Calculations with LDA in FLEUR are made for one candidate at a time to find which of 10 crystals with the Heusler structure that contain tin has a density of states near the Fermi level of 0.541 states/eV per atom to within 0.010 states/eV per atom. All structures were first relaxed with PBEsol and then used as input. Values of mean atomic mass, available for all candidates, are given in the following table.

| candidate | mean atomic mass (u) |
|---|---|
| YAg2Sn | 105.84 |
| FeRu2Sn | 94.17 |
| Ni2AgSn | 85.99 |
| YPd2Sn | 105.11 |
| YAu2Sn | 150.39 |
| MnRh2Sn | 94.87 |
| YPt2Sn | 149.44 |
| MnAg2Sn | 97.35 |
| MnNi2Sn | 72.76 |
| TiNi2Sn | 70.99 |

Guiding rule, from earlier results for crystals with the Heusler structure that contain tin: the mean atomic mass and the density of states near the Fermi level mostly move in opposite directions, so a higher mean atomic mass points to a lower density of states near the Fermi level.

YAg2Sn is calculated first and gives 0.332 states/eV per atom. The result is too low. TiNi2Sn, with a lower mean atomic mass (70.99 u), follows and gives 0.653 states/eV per atom. Linear estimate from the last two points: mean atomic mass about 83.15 u. The closest remaining candidate is Ni2AgSn, at 85.99 u, which yields 0.547 states/eV per atom. That matches the target of 0.541 states/eV per atom, so this crystal is the one sought. The search is complete after three runs.